## Adjusting the pressure to reach a target volume per atom in Ge3Sn4 (C2/m)

At which pressure does the volume per atom of Ge3Sn4 (C2/m) reach 23.8 Å³? We allow a tolerance of 0.2 Å³ and find the answer with PBE calculations in GPAW. We cannot choose any setting we like here. The only ones we can run are 0, 2, 4, 6 and 8 GPa.

To start, we run the calculation at 0 GPa. It gives 25.5 Å³. At this point the result is too high. Here a basic fact helps us: pressure lowers the volume per atom. Following it, we choose 4 GPa for the next run and obtain 23.7 Å³. That result lies within the tolerance, and we can stop here. The search took two runs.